Among 11 films with (110) faces that contain nitrogen, the search looks for one whose ionisation energy comes to 6.698 eV, give or take 0.100 eV, calculating candidates one by one with PBEsol in Quantum ESPRESSO.

The table below gathers the mean nearest-neighbour distance of each candidate, taken from earlier calculations.

| candidate | crystal structure | film | mean nearest-neighbour distance (Å) |
|---|---|---|---|
| LaTaN2O(110) | Fmmm | 11.2 Å | 2.0608 |
| Sc2Ga3N5(110) | – | 8 Å, Sc at the surface | 2.0663 |
| BN(110) | zinc blende | 7.6 Å | 1.5099 |
| Mg3BN3(110) | P4/mmm | 8.7 Å | 1.7494 |
| YScInN3(110) | I4mm | 9.4 Å | 2.2334 |
| YSc4N5(110) | I4/m | 20.4 Å | 2.1642 |
| MgSiN2(110) | I-42d | 14.7 Å | 1.8128 |
| AlIn2N3(110) | – | 11 Å, Al at the surface | 2.0074 |
| Ge2N2O(110) | Cmc2_1 | 9.8 Å | 1.7772 |
| Sc3InN4(110) | P4/mmm | 6.8 Å | 2.1947 |
| Y2ScInN4(110) | P4mm | 9.5 Å | 2.2591 |

The choice is guided by a trend seen in earlier results for films with (110) faces that contain nitrogen: those with a larger mean nearest-neighbour distance mostly have a lower ionisation energy.

For Sc2Ga3N5(110), the first crystal tried, the result is 3.120 eV.

The value lies below the target. A smaller mean nearest-neighbour distance is needed, and Mg3BN3(110), with 1.7494 Å, gives 3.856 eV.

Since the value is below the target, the search moves to a crystal with a smaller mean nearest-neighbour distance, namely BN(110) (1.5099 Å), which gives 6.630 eV.

With that, the target of 6.698 eV is met within the tolerance, and the search has found its crystal after three runs.